# Identification of a crystal with a specified density among crystals of three elements

Among 10 crystals of three elements, the one with a density of 9.078 g/cm³, within 0.200 g/cm³, is sought. The density is calculated with rev-vdW-DF2 in Quantum ESPRESSO for one candidate at a time.

Before the search, the mean atomic mass of each candidate is already available, as shown in the following table.

```
candidate       mean atomic mass (u)
Ge3SnO6 (R3)                    43.3
CrPC (R-3m)                     31.7
SnPb2I6 (P3m1)                 143.8
AlB2Sb3 (Fmm2)                  69.0
ZrWTe4 (P2/m)                  130.9
TaWTe4 (P-6m2)                 145.9
Pb2TeO (P-4m2)                 139.5
AlB2N3 (Fmm2)                   15.1
NbBSe (R-3m)                    60.9
Al3B5As8 (Pm)                   45.9
```

In earlier results for crystals of three elements, the density is mostly higher when the mean atomic mass is higher. The selection of candidates is based on this.

The search starts with Al3B5As8, which gives 4.444 g/cm³. This result is below the target, so a crystal with a higher mean atomic mass is taken next: SnPb2I6, whose mean atomic mass is 143.8 u. It gives 5.684 g/cm³. A higher mean atomic mass is sought in the next candidate because the last result lies below the target. This leads to TaWTe4, with 145.9 u, which gives 9.111 g/cm³. This is within the tolerance around the target of 9.078 g/cm³, so this crystal is the one sought. The search is ended after three runs.